We look for the share of As replaced by P that gives Ga2In2Sb3As (Cm) a lattice parameter a of 14.567 Å, to within 0.007 Å, using r2SCAN in the unnamed code. The only settings we can calculate are 0, 33.3, 66.7 and 100 %.

The run at 66.7 % gives 14.518 Å. That is too low, and one run does not show which way to go. A second run at 0 % gives 14.626 Å. A straight line through the last two runs reaches the target at about 36 %. The nearest available setting is 33.3 %, and it gives 14.571 Å. This meets the target of 14.567 Å, so no further runs are needed.